Search among crystals of two elements for a target mean nearest-neighbour distance

For 13 crystals of two elements, the question is which one has a mean nearest-neighbour distance of 2.830 Å within 0.050 Å. Runs use PET-OMAD-S with UPET 0.3.1, one crystal at a time. For every candidate the mean atomic mass is available beforehand:

```json
[
  {"candidate": "KS", "structure": "rock salt", "mean atomic mass (u)": 35.58},
  {"candidate": "In2Te", "structure": "CdI2 type", "mean atomic mass (u)": 119.08},
  {"candidate": "SrH2", "structure": "fluorite", "mean atomic mass (u)": 29.88},
  {"candidate": "Sc2O3", "structure": "P-3m1", "mean atomic mass (u)": 27.58},
  {"candidate": "RbCl", "structure": "CsCl type", "mean atomic mass (u)": 60.46},
  {"candidate": "YAl3", "structure": "Cu3Au type", "mean atomic mass (u)": 42.46},
  {"candidate": "NaCl", "structure": "rock salt", "mean atomic mass (u)": 29.22},
  {"candidate": "NbO2", "structure": "Pbcn", "mean atomic mass (u)": 41.63},
  {"candidate": "Si11Ge5", "structure": "Pm", "mean atomic mass (u)": 42.01},
  {"candidate": "Al5Ir", "structure": "Pmmm", "mean atomic mass (u)": 54.52},
  {"candidate": "Ga3Au", "structure": "Fm-3m", "mean atomic mass (u)": 101.53},
  {"candidate": "V2O5", "structure": "C2/m", "mean atomic mass (u)": 25.98},
  {"candidate": "Li3La", "structure": "P4/mmm", "mean atomic mass (u)": 39.93}
]
```

Earlier results for crystals of two elements show that those with a higher mean atomic mass mostly have a larger mean nearest-neighbour distance. This trend guides the choice of candidates, and it applies only to crystals of two elements.

Starting with Al5Ir, the calculated mean nearest-neighbour distance is 2.657 Å.

Too low: the search moves to a higher mean atomic mass, choosing Ga3Au (101.53 u). The result is 2.827 Å.

The search stops here, since this crystal meets the target. Total: two runs.